### Which biaxial strain in the (111) plane brings the birefringence of La2O3 (Ia-3) to a set value?

We look for the biaxial strain in the (111) plane that brings the birefringence of La2O3 (Ia-3) to 0.011, with a tolerance of 0.001. Each run uses PBEsol in the unnamed code. You can run the calculation only at 0, +0.8, +1.6 and +2.4 %.

Run one uses 0 % and returns 0.000. The first value is too low, and the setting behind it already lies at the edge of the range. The remaining candidates all lie on one side, and +0.8 % comes next. It yields 0.005.

From a linear estimate, the target lies at about +1.76 %. You run the nearest setting, +1.6 %, which gives 0.011. That meets the target within the tolerance. The search ends here, after three runs.

For reference, the table below repeats each run from this section in the order in which it was performed.

| strain (%) | birefringence, extraordinary less ordinary index |
|---|---|
| 0 | 0.000 |
| 0.8 | 0.005 |
| 1.6 | 0.011 |